The goal is a band gap of 3.412 eV for Zr4HfO10 (Immm), within 0.005 eV, by adjusting the pressure. The runs below were done with PBEsol in the unnamed code. Of all the settings one might want, only 0, 3, 6 and 12 GPa can actually be computed.

The first calculation is at 3 GPa and yields 3.387 eV. Too low so far. To see which way the value moves, a second run at 6 GPa is needed, and it gives 3.414 eV. That counts as a match for the target, and the search is finished after two runs. Interpolated between the calculated points, the setting for exactly 3.412 eV is roughly 5.78 GPa.